The goal is an electron affinity of 1.2 eV, within 0.1 eV. The candidates are 10 films that contain barium. We calculate them one after the other with PBEsol, using GPAW. We did not relax the structures with the same method. The relaxation was done before, with PBE.

The table below shows the band gap for each candidate. These values come from earlier calculations.

| candidate | crystal structure | film | band gap (eV) |
|---|---|---|---|
| BaF2(111) | fluorite | 7.2 Å | 6.083 |
| Ba2PbO4(001) | I4/mmm | 20.1 Å | 1.210 |
| BaTe(110) | rock salt | 17.5 Å | 1.253 |
| Ba2S3(110) | I4_1md | 6.5 Å | 1.656 |
| BaO(110) | rock salt | 9.9 Å | 1.446 |
| BaCl2(110) | fluorite | 15.5 Å | 4.755 |
| Ba2SnO4(001) | I4/mmm | 6.7 Å | 2.230 |
| BaAg2S2(10-11) | P-3m1 | 13.5 Å | 0.849 |
| Ba2TiO4(001) | I4/mmm | 20.2 Å | 1.794 |
| BaCd2Sb2(10-11) | P-3m1 | 11.2 Å | 0.443 |

We use a trend from earlier results. In films that contain barium, a larger band gap usually comes with a smaller electron affinity.

We start with Ba2S3(110). Its electron affinity comes out as 2.4 eV. This is too high. So we pick a crystal with a larger band gap: Ba2SnO4(001), with 2.230 eV. It gives 1.4 eV. The value is above the target. So the next crystal should have a larger band gap. BaCl2(110) has 4.755 eV, and it gives 1.4 eV. The result is too high. Next comes a crystal with a larger band gap. We take BaF2(111) (6.083 eV) and get 1.2 eV. This matches the target of 1.2 eV. The search ends here.